Runs with PBEsol in VASP are used to pin down the biaxial strain in the (100) plane at which the volume per atom of PtIrSi2 (P2_1/m) equals 14.381 Å³, to within 0.030 Å³. Only -1.5, -0.75, 0, +0.75 and +1.5 % are on offer as run settings.

The first run, at 0 %, gives 14.515 Å³.

Because stretching a crystal usually gives it more volume, and the current value is too high, −1.5 % is the setting to try next. It gives 14.225 Å³.

By a linear estimate the target sits at about −0.69 %, so the next run is at the nearest available setting, −0.75 %. Result: 14.366 Å³.

That is near enough to 14.381 Å³. Search finished after three runs.